At what biaxial strain in the (0001) plane does VMoSeS3 (P3m1) reach a density of 5.309 g/cm³, within 0.020 g/cm³? I addressed this with a series of PBE+D3(BJ) calculations in GPAW. Calculations can be carried out only at the following settings: -3.6, -2.4, -1.2 and 0 %.

The first run, at −3.6 %, gave 5.420 g/cm³. It is known that stretching a crystal usually lowers its density. As my value so far was too high, I moved to −1.2 %, where the calculation gave 5.218 g/cm³. From a linear estimate through the last two points, the target should lie at roughly −2.3 %. I chose −2.4 % as the nearest available setting, which gave 5.320 g/cm³. With this value inside the tolerance, I stopped the search after three runs in total.